The question addressed is which of 13 crystals of space group P4/mmm has a maximum zone-centre phonon frequency without LO shift of 160.9 cm⁻¹, within 20.0 cm⁻¹. The maximum zone-centre phonon frequency without LO shift is calculated one candidate at a time with PET-OMat-S in UPET. Earlier calculations provide the volume per atom of every candidate, as shown below.

```
candidate  volume per atom (Å³)
TiCrN2                    9.241
NiAgIr2                  14.332
TiAlC2                   10.014
Fe2PdPt                  13.894
FePb2BiO6                14.276
Fe2NiIr                  12.551
CrMoO6                   13.426
CsYCr2O6                 12.060
TiTaSi2                  16.831
Cr2Cu2C                  11.715
Ga2Ag                    18.735
CaSn2Pb                  28.278
Al3Pt                    15.563
```

The selection is guided by a trend seen in earlier results for crystals of space group P4/mmm: where the volume per atom is larger, the maximum zone-centre phonon frequency without LO shift is mostly lower. A first calculation was made for NiAgIr2, giving 223.7 cm⁻¹. Since the result was too high, Al3Pt was chosen next for its larger volume per atom of 15.563 Å³. A value of 289.7 cm⁻¹ was obtained. The result for Al3Pt moved away from the target, against the rule of thumb, so the volume per atom is evidently not all that counts. The search was continued. Since the result was too high, Ga2Ag was chosen next for its larger volume per atom of 18.735 Å³. A value of 219.3 cm⁻¹ was obtained. The last result lies above the target, which points to a crystal with a larger volume per atom. CaSn2Pb, at 28.278 Å³, produces 161.7 cm⁻¹. With this result, the crystal sought is identified, and the search is stopped.